# Finding the share of Ti replaced by Hf that gives TiH2 (I4/mmm) a target mean nearest-neighbour distance

At which share of Ti replaced by Hf does the mean nearest-neighbour distance of TiH2 (I4/mmm) reach 2.0124 Å, within 0.0050 Å? Calculations with LDA in SIESTA answer this. Calculations are available only at the following settings: 25, 50, 75 and 100 %.

A first calculation at 25 % yields 1.9052 Å. The opening run took the outermost setting and fell short of the target. This leaves a single direction open. Moving to 75 % gives 1.9457 Å.

Moving further in the same direction, to 100 %, gives 2.0151 Å. The result is close enough to the target of 2.0124 Å, and the search stops here. An interpolation between the runs gives about 99.0 % for exactly 2.0124 Å.